### Determination of the share of Cu replaced by Ag at which Cu2O (Pn-3m) attains a specified mean nearest-neighbour distance

This record addresses the following question: at which share of Cu replaced by Ag does the mean nearest-neighbour distance of Cu2O (Pn-3m) reach 1.893 Å, within 0.010 Å? The answer is determined by calculations with r2SCAN in the unnamed plane-wave code. Calculations are available only at the following settings: 0, 25, 50, 75 and 100 %.

The search begins at 100 %, where the result is 2.060 Å. A value that is too high at the outermost setting leaves only one direction open. This was the outcome of the first run, and the search continued with 75 %, which gave 1.944 Å. The change was in the correct direction but too small, so the search continues to 50 %, which gives 1.916 Å. A linear estimate from the last two results places the target near 29 %. The closest setting, 25 %, gives 1.892 Å. This is within the tolerance, and the search ends here.